We want the biaxial strain in the (010) plane at which Zn2Cd4Te5Se (Pmm2) has a minimum direct gap of 1.050 eV, give or take 0.010 eV. The runs below use r2SCAN in VASP 6.6.1. The settings available are 0, +0.8, +1.6 and +2.4 %. No other values can be run.

At 0 % the result is 1.139 eV. Too high on the first try, and that try was already at one end of the range. So the remaining candidates all lie on one side, and the next run uses +1.6 %, giving 0.963 eV. A straight line through the last two runs reaches the target at about +0.81 %. The nearest available setting is +0.8 %, which gives 1.053 eV. The result is within the tolerance around the target, which ends the search after three runs.